**Share of O replaced by Si needed to reach a target lattice parameter b in Ta2O5 (Pmmn)**

At which share of O replaced by Si does the lattice parameter b of Ta2O5 (Pmmn) reach 13.4365 Å, within 0.0500 Å? This is answered here by calculations with PET-OMat-S in UPET 0.3.1. Calculations are available only at the following settings: 0, 2.5, 5 and 10 %.

A first calculation at 2.5 % yields 13.3094 Å.

Since the result is too low and a single run gives no direction, the next calculation is at 10 %. The result is 14.7315 Å.

With the target bracketed by the runs at 2.5 % and 10 %, the next setting is 5 %, between them. This gives 13.5471 Å.

Here the target falls in a gap. The results for the neighbouring settings 2.5 % and 5 % lie on either side of 13.4365 Å, and neither is within the tolerance. The nearest is 5 %, which gives 13.5471 Å. A linear estimate between the two places the target at roughly 3.8 %.